The question is which of 11 crystals that contain antimony reaches a shear modulus of 50.95 GPa, with a tolerance of 2.00 GPa. r2SCAN calculations in the unnamed code test one candidate at a time.

Each candidate's volume per atom is known from earlier calculations and appears in the following table.

```
candidate       structure  volume per atom (Å³)
Y4Bi3Sb             Pm-3m                  31.1
NaMgSb             P4/nmm                  27.4
La4BiSb3            Pm-3m                  35.7
PdSb            NiAs type                  20.6
ScPdSb       half-Heusler                  21.3
Mg2Sb3AsO12          Cmm2                  10.7
Y3Sc2InSb6           P3m1                  28.2
Ir2Sb        antifluorite                  18.2
GaIn3Sb4            P-43m                  33.5
Ga6SbAs2P3             C2                  22.4
Cs2InSbBr6          Fm-3m                  39.7
```

Within crystals that contain antimony, volume per atom and shear modulus mostly move in opposite directions in earlier results, with a larger volume per atom giving a lower shear modulus. This guides which candidate comes next.

GaIn3Sb4 comes first. Its shear modulus is 23.40 GPa. That lies below the target. Choosing a smaller volume per atom leads to NaMgSb, at 27.4 Å³, which gives 17.86 GPa. Against expectation, the value for NaMgSb moves off target. Other factors besides volume per atom play a part, and the search goes on. Since the value is too low, Ir2Sb follows, with its smaller volume per atom of 18.2 Å³. The result is 71.02 GPa. A straight line through the last two results puts the target at a volume per atom of about 21.7 Å³. Of those left, ScPdSb comes nearest (21.3 Å³), and it gives 50.65 GPa. It is therefore the crystal that was sought, and no further candidates need checking.